To find a crystal with a surface energy of 2.270 J/m² within 0.090 J/m² among 10 films that contain tungsten, candidates are calculated one after another with PET-OMAD-S in UPET. The table below lists the mean nearest-neighbour distance of every candidate, taken from earlier calculations.

```
candidate,crystal structure,film,mean nearest-neighbour distance (Å)
W5Mo(100),C2/m,18.9 Å,2.683
WP2(100),C2/m,11.1 Å,2.397
TiWSi2(010),P-6m2,5.9 Å,2.477
WPbO4(001),I4_1/a,9.2 Å,1.918
ZrWSi2(010),Pmc2_1,14.9 Å,2.512
WMo2(010),Cmmm,20.0 Å,2.683
Ti2TaW3(11-20),P3m1,9.0 Å,2.631
Sr2ZnWO6(010),P2_1/c,11.4 Å,1.996
Li2WGeO6(11-20),R-3,10.1 Å,1.839
W2Si3Ge(010),Cmmm,11.9 Å,2.568
```

Among films that contain tungsten, a larger mean nearest-neighbour distance mostly goes with a higher surface energy, according to earlier results. The search uses this trend to pick the next candidate. The search opens with Li2WGeO6(11-20), at 1.100 J/m². This is too low, so a crystal with a larger mean nearest-neighbour distance is next: Sr2ZnWO6(010), with 1.996 Å. It gives 1.213 J/m². The next candidate, WP2(100), has a larger mean nearest-neighbour distance of 2.397 Å, chosen because the last result was too low. Its result is 1.703 J/m². A value that is too low calls for a larger mean nearest-neighbour distance, so ZrWSi2(010), whose mean nearest-neighbour distance is 2.512 Å, is calculated next, giving 2.199 J/m². The target of 2.270 J/m² is met by ZrWSi2(010), at 2.199 J/m², after four runs.